Finding the biaxial strain in the (11-20) plane that gives SiC (wurtzite) a chosen longitudinal speed of sound

At which biaxial strain in the (11-20) plane does the longitudinal speed of sound of SiC (wurtzite) reach 12.06 km/s within 0.02 km/s? Determined by calculations with PBEsol in Quantum ESPRESSO. Calculations can be run at -1.6, -0.8, 0, +0.8 and +1.6 % and at no other settings.

Run 1 at +0.8 %: 11.96 km/s.

Too low, direction unknown from one run. Second run at -0.8 % gives 12.17 km/s.

A straight line through the last two results points to about +0.04 %. The nearest setting, 0 %, gives 12.07 km/s.

The search is complete after three runs, as this result lies within tolerance.